Goal: a lattice parameter a of 5.5374 Å for Al2O3 (R-3c), within 0.0500 Å, by tuning the share of Al replaced by Y. Calculations: PBEsol in Quantum ESPRESSO 7.5. I can only run the calculations at 0, 25, 50, 75 and 100 %.

I started at 50 % and got 5.2605 Å. Too low. With a single point I cannot tell the direction, so I tried 75 % as well and got 5.5219 Å. This is within tolerance, so the search ends after two runs.